## Comparing crystals that contain lithium against a target Debye temperature

This brief searches 14 crystals that contain lithium for one whose Debye temperature is 215.93 K, to within 20.00 K. Each candidate is calculated in turn with PET-OMat-S, using UPET 0.3.1. The table lists the volume per atom of each candidate, taken from earlier calculations.

```
candidate	structure	volume per atom (Å³)
LiIn2Rh	Heusler	17.371
LiAl2Ir	Heusler	13.750
Li6VBr4Cl4	I4/mmm	20.460
LiAlAg2	Heusler	15.909
Li12MoTeN8	P-4m2	10.147
CaLi4MgSi2	R3m	18.937
SrCaLiPt	Cm	30.304
Li8Te3S	Pm-3m	20.993
LiMgSn	half-Heusler	21.876
Li4SiGeTe6	Cm	30.834
LiAsSe2	R-3m	20.840
LiLaNi	P-62m	20.424
Li3Al2NiO6	C2/m	8.390
Li3In	Fm-3m	18.246
```

For crystals that contain lithium, earlier results suggest that the volume per atom and the Debye temperature tend to move in opposite directions. Candidates with a larger volume per atom are therefore expected to have a lower Debye temperature. Calculating Li3In first gives a Debye temperature of 270.03 K. Too high. A larger volume per atom should help, so LiLaNi (20.424 Å³) comes next and yields 221.00 K. That matches the target of 215.93 K, so this is the crystal that was sought.